Task: find the biaxial strain in the (0001) plane at which the mean nearest-neighbour distance of ZnS (wurtzite) reaches 2.3651 Å within 0.0004 Å, using PET-OMat-S calculations in UPET. Only the settings 0, +0.75, +1.5 and +2.25 % are available for runs.

The first run, at 0 %, gives 2.3589 Å. The value is too low. Since stretching a crystal usually moves its atoms apart, the next setting is +0.75 %, which gives 2.3634 Å.

Not far enough yet. Further on, at +1.5 %, the result is 2.3653 Å. The target of 2.3651 Å is met within the tolerance, and the search stops here.

The runs are listed below in the order in which they were made.

| strain (%) | mean nearest-neighbour distance (Å) |
|---|---|
| 0 | 2.3589 |
| 0.75 | 2.3634 |
| 1.5 | 2.3653 |